# Strain along [110] under uniaxial stress needed for a chosen mean nearest-neighbour distance in Si5GeN8 (I-4)

Question: at which strain along [110] under uniaxial stress does the mean nearest-neighbour distance of Si5GeN8 (I-4) reach 1.7449 Å, within 0.0004 Å? We answer this with LDA calculations in VASP. Runs can be done at -1.5, -0.75, 0, +0.75 and +1.5 % and nowhere else. Any answer has to come from one of these settings.

Starting point: 0 %. This gives 1.7415 Å.

So far the result is too low. From physics, stretching a crystal usually moves its atoms apart. The next setting is chosen on the side this points to. +1.5 % gives 1.7447 Å. That is close enough to 1.7449 Å. We stop after two runs.